This page records a search for the biaxial strain in the (001) plane at which the strain normal to the plane of Si4Ge3Sn3 (Imm2) comes to 0.951 %, with a tolerance of 0.200 %. All runs use MACE-MPA-0 in MACE 0.3.16. The runs are restricted to -1.5, -0.75, +0.75 and +1.5 %. No other settings can be used.

The first run, at +0.75 %, gives -0.840 %. The value so far is too low. Since a crystal that is stretched in a plane usually gets thinner across it, the next run moves to -0.75 %, which gives 0.865 %. This is within tolerance. The answer is -0.75 %, where the value is 0.865 %, found after two runs.